Which biaxial strain in the (001) plane yields the wanted density in YMgAuPb (F-43m)

Which biaxial strain in the (001) plane gives YMgAuPb (F-43m) a density of 9.11 g/cm³? A deviation of up to 0.01 g/cm³ is accepted. The density is calculated with PBE in VASP 6.6.1. Runs are possible only at -1, 0, +1 and +2 %.

The first setting tried is +1 %. It yields 9.02 g/cm³. Current value: too low. Because stretching a crystal usually lowers its density, we move to -1 %. Result: 9.11 g/cm³. The target is 9.11 g/cm³, and this result lies within the tolerance. We stop here.